At which biaxial strain in the (10-10) plane does the band gap of Zn2BeS3 (P3m1) reach 4.047 eV, within 0.020 eV? I answer this with B3LYP calculations in VASP. All calculations start from structures relaxed with another method, PBEsol. For this exercise, runs are possible at 0, +1, +2 and +3 % only.

I begin with 0 %, which yields 4.511 eV. My first run already used a setting at one end of the range, and its value came out too high. That leaves only settings on one side, so I try +1 % next. It gives 4.361 eV.

I fit a straight line to the last two runs and read off about +3.1 %. The run at +3 %, the nearest available setting, gives 4.050 eV. This is within the tolerance of the target, so I stop here after three runs.

The table below lists all the runs I have just described, in the order in which I made them.

| strain (%) | band gap (eV) |
|---|---|
| 0 | 4.511 |
| 1 | 4.361 |
| 3 | 4.050 |